## Setting the volume per atom of BaSnO3 (cubic perovskite) by share of Sn replaced by Ru

This search finds the share of Sn replaced by Ru that gives BaSnO3 (cubic perovskite) a volume per atom of 12.6 Å³, within 0.1 Å³. Each run is a PBEsol calculation in VASP 6.6.1. No setting other than 0, 33.3, 66.7 and 100 % can be run.

A first calculation at 33.3 % returns 13.7 Å³.

This is too high, and a single run does not show which way to go. A second run at 100 % gives 12.7 Å³. Result: 100 %, giving 12.7 Å³, which meets the target after two runs.